Target: a mean nearest-neighbour distance of 2.9266 Å, within 0.0500 Å. Candidates: 13 crystals of two elements. Method: LDA in SIESTA, one crystal per run. The mean atomic mass is already known for every candidate and is listed below.

| candidate | structure | mean atomic mass (u) |
|---|---|---|
| Ru2N | R-3m | 72 |
| AlAu | CsCl type | 112 |
| RbBi2 | cubic Laves | 168 |
| FeS | P4/nmm | 44 |
| MgBi | WC type | 117 |
| AlMo | WC type | 61 |
| SnTe | R-3m | 123 |
| Ir3O8 | Cmmm | 64 |
| ScNi2 | cubic Laves | 54 |
| NbN | NiAs type | 53 |
| InSi | zinc blende | 71 |
| TiAl | WC type | 37 |
| SiO2 | P6_3/mmc | 20 |

Among crystals of two elements, a higher mean atomic mass has mostly gone with a larger mean nearest-neighbour distance in earlier results, and this guides which candidate to try next. The calculation for FeS, our first candidate, returns 2.1408 Å. To bring the value up toward the target, we try a higher mean atomic mass. AlAu, at 112 u, gives 2.7308 Å. The last two results, joined by a straight line, indicate a mean atomic mass of about 135 u. The next candidate is therefore SnTe, whose mean atomic mass of 123 u is closest, and the calculation gives 2.9413 Å. That result is within the tolerance, so this crystal is the one sought.